### Dependence of the longitudinal speed of sound of PbS (rock salt) on share of S replaced by Se

The share of S replaced by Se at which the longitudinal speed of sound of PbS (rock salt) reaches 3.15 km/s, within 0.01 km/s, is sought by calculations with MACE-MPA-0 in MACE 0.3.16. Runs are restricted to 0, 25, 50, 75 and 100 %.

At 75 %, a value of 3.12 km/s is obtained in the first run. A second run at 25 % is needed, because the first value is too low and one run gives no direction. It yields 3.28 km/s. The target lies between the results at 25 % and 75 %, so 50 % is run next. It gives 3.19 km/s. Neither 50 % nor 75 % gives a result within the tolerance, although the target of 3.15 km/s lies between them and no setting exists between the two. The best of them is 75 %, at 3.12 km/s. A straight line between their results meets 3.15 km/s at about 64 %.

The runs described above are collected in the following table in chronological order.

```
share replaced (%)  longitudinal speed of sound (km/s)
75                                                3.12
25                                                3.28
50                                                3.19
```